For Co5NiPd (Cm), which biaxial strain in the (001) plane gives a density of 9.50 g/cm³ within 0.02 g/cm³? Calculations with PBE in VASP decide. Runs can be made only at -2, -1, 0, +1 and +2 %.

Run 1 (0 %): 9.41 g/cm³. The value so far is too low. Since stretching a crystal usually lowers its density, the next setting is −1 %, on the side this indicates. It gives 9.49 g/cm³. This is within the tolerance, and the search ends.